**Maximum zone-centre phonon frequency without LO shift of Al2SeS (P-6m2) as a function of pressure**

This section finds, by PBE+D3(BJ) calculations in VASP, the pressure at which the maximum zone-centre phonon frequency without LO shift of Al2SeS (P-6m2) comes within 1 cm⁻¹ of 497 cm⁻¹. Calculations are available only at 0, 1, 2 and 4 GPa.

At 0 GPa, the calculation yields 484 cm⁻¹. The value from the first run, taken at the outermost setting, was too low. This left one side of the range open, and 2 GPa was tried next, with the result 497 cm⁻¹. This is within the tolerance of the target, and the search ends.